We want the share of Cd replaced by Zn at which the mean nearest-neighbour distance of CdS (zinc blende) comes to 2.3881 Å, give or take 0.0100 Å, and we are finding it with PBEsol in VASP. Only 0, 25, 50, 75 and 100 % are open to us as settings for the runs.

At 25 %, the starting point, the result is 2.4080 Å. Too high so far. To see which way the value moves, we ran a second point at 0 % and got 2.5255 Å. The value moved away from the target, so the next run is on the other side, at 50 %, giving 2.3822 Å. This meets the target of 2.3881 Å within the tolerance, and the search is finished. By interpolation between the runs, exactly 2.3881 Å lies at about 44.3 %.